The mean nearest-neighbour distance of WMoSi3Ge (Amm2) as the biaxial strain in the (100) plane is varied

The task is to find the biaxial strain in the (100) plane at which WMoSi3Ge (Amm2) has a mean nearest-neighbour distance of 2.6097 Å, to within 0.0009 Å, using calculations with PBEsol in VASP. You are limited to the settings -0.5, 0, +0.5 and +1 %, and no runs can be made at values in between.

The first calculation, at +1 %, yields 2.6132 Å. Our current result is too high, and we know that stretching a crystal usually moves its atoms apart. This tells us which side of the range to search, and the next run, with +0.5 %, gives 2.6092 Å. This result is within the tolerance, which completes the search.